### How the uniaxial stress of Al3GaO6 (R3) depends on strain along [11-20] under uniaxial stress: status of the search

The aim of this search is the strain along [11-20] under uniaxial stress that brings the uniaxial stress of Al3GaO6 (R3) to 3.32 GPa within 0.70 GPa. All runs use PBEsol in VASP. For this question I am limited to the settings -2, -1, +1 and +2 %, and I cannot place runs between them.

At -2 % I get -7.36 GPa. The value so far was too low. Since more stretching needs more tensile stress, I moved to +1 %, on the side this points to, and obtained 3.63 GPa.

Since this is within the tolerance, no further runs were needed. An interpolation between the runs places the setting for exactly 3.32 GPa near +0.92 %.